At what biaxial strain in the (100) plane does the density of Nb3V3S8 (Pm) reach 4.401 g/cm³, to within 0.010 g/cm³? Calculations with MACE-MPA-0 in MACE 0.3.16 answer the question. Any answer has to come from a short list, since runs are available at -1.2, 0, +1.2 and +2.4 % and nowhere in between.

The first run, at +2.4 %, gives 4.335 g/cm³. Because stretching a crystal usually lowers its density, a value that is too low points towards +1.2 %. Running that setting yields 4.399 g/cm³. That is within the tolerance, so the search stops here.